For RuS2 (Pa-3), we look for the pressure that brings the volume per atom to 14.4 Å³, allowing a tolerance of 0.1 Å³. Each run is an r2SCAN calculation in the unnamed plane-wave code. Only the following settings can be computed: 0, 3, 6 and 9 GPa.

At 3 GPa, the first calculation yields 14.7 Å³.
The result is too high. Physics helps with the next choice here: pressure lowers the volume per atom. Following this, we move to 6 GPa, which gives 14.4 Å³.
This value is close enough to the target, so the search is finished.